The density of GaAs (zinc blende) is to be brought to 4.858 g/cm³, within 0.010 g/cm³, by choosing the biaxial strain in the (110) plane. Each run is a PBE calculation in GPAW. Calculations can only be run at the following settings: -1, 0, +1 and +2 %.

Run 1 at 0 %: 5.007 g/cm³.
The value so far is too high. Since stretching a crystal usually lowers its density, the next setting to try is +2 %, which gives 4.859 g/cm³.
That lies within the tolerance, and the search is complete after two runs.